To find at which strain along [100] under uniaxial stress the transverse strain of LaGa2Ag3O6 (C2/m) comes to −0.22 %, within 0.05 %, we ran calculations with r2SCAN in the unnamed code. The available settings are limited to -2, -1, +1 and +2 %, and no runs are possible between or beyond them.

The search begins at −1 %. The result is 0.26 %. With the result too high, the choice of the next setting follows from the fact that a crystal that is stretched in one direction usually shrinks across it. Running +1 % gives −0.25 %. This is within the tolerance, so the search ends here after two runs. Interpolation between the runs puts the exact value of −0.22 % at about +0.88 %.